Which crystal, of 9 crystals that contain germanium, reaches a maximum zone-centre phonon frequency without LO shift of 262 cm⁻¹, within 30 cm⁻¹? Candidates are calculated singly with PET-OMat-S in UPET.

Candidates with their known mean atomic mass:

| candidate | structure | mean atomic mass (u) |
|---|---|---|
| TiGe2O6 | C222 | 32.12 |
| Nb4GeC3 | P-43m | 60.04 |
| ZrHfSi3Ge | Cm | 71.10 |
| PdIrGe2 | P2_1 | 110.97 |
| Si7Ge3 | R3m | 41.45 |
| Si8Ge5C3 | Cm | 38.99 |
| SiGeSn2O8 | P-4m2 | 38.84 |
| GeP2Te4 | I-4m2 | 92.14 |
| Co8GeN | P-42m | 55.81 |

The choice is guided by earlier results for crystals that contain germanium: where the mean atomic mass is higher, the maximum zone-centre phonon frequency without LO shift is mostly lower. The search starts with GeP2Te4, which gives 162 cm⁻¹. Below the target. Nb4GeC3 has a lower mean atomic mass, 60.04 u, and gives 601 cm⁻¹. Too high. Next comes ZrHfSi3Ge, with a higher mean atomic mass of 71.10 u. Result: 401 cm⁻¹. The search for 262 cm⁻¹ ends without a match. Results so far and the search rule point to a mean atomic mass between 71.10 u and 92.14 u. None of the remaining candidates lies there. Of all three runs, the one for GeP2Te4 came closest, at 162 cm⁻¹.